### Biaxial strain in the (010) plane as a control on the density of TaNbAl2O8 (Cm)

The study seeks the biaxial strain in the (010) plane at which TaNbAl2O8 (Cm) has a density of 5.30 g/cm³, within 0.01 g/cm³. We run PBE in VASP 6.6.1 to find it. Runs are available at -2, -1, 0, +1 and +2 % and at no other setting.

We start at 0 % and obtain 5.23 g/cm³. The value so far is too low. Since stretching a crystal usually lowers its density, the search moves to -2 %, which gives 5.37 g/cm³. A straight line through the last two runs reaches the target at about -1.0 %. The nearest available setting, -1 %, gives 5.30 g/cm³. That meets the target of 5.30 g/cm³ within the tolerance, and the search stops after three runs.